Here we search for the pressure that gives GeSn6C5 (P3m1) a volume per atom of 16.869 Å³, with a tolerance of 0.050 Å³, by running LDA calculations in VASP. Runs are available at 0, 2, 4 and 8 GPa and at no other settings.

A first calculation at 0 GPa yields 17.177 Å³. It helps to recall that pressure lowers the volume per atom. With the value too high, this points us toward 2 GPa, which gives 16.893 Å³. This lies within the tolerance, so we are done.